At which strain along [010] under uniaxial stress does the density of WMoC2 (Pmm2) reach 12.26 g/cm³, within 0.01 g/cm³? We answer this with calculations using r2SCAN in GPAW. The calculations can be done only at -1.6, -0.8, 0, +0.8 and +1.6 %.

A first run at 0 % gives 12.17 g/cm³. Our value is too low. It is known that stretching a crystal usually lowers its density. This points to -1.6 % as the next setting. With -1.6 %, the value is 12.28 g/cm³. The runs at -1.6 % and 0 % bracket the target. We try -0.8 %, which lies between them. The result is 12.22 g/cm³. The settings -1.6 % and -0.8 % sit next to each other, and 12.26 g/cm³ lies between their results. The tolerance is not met by either. The nearest result is 12.28 g/cm³, from -1.6 %. A straight line through both results crosses 12.26 g/cm³ at about -1.33 %.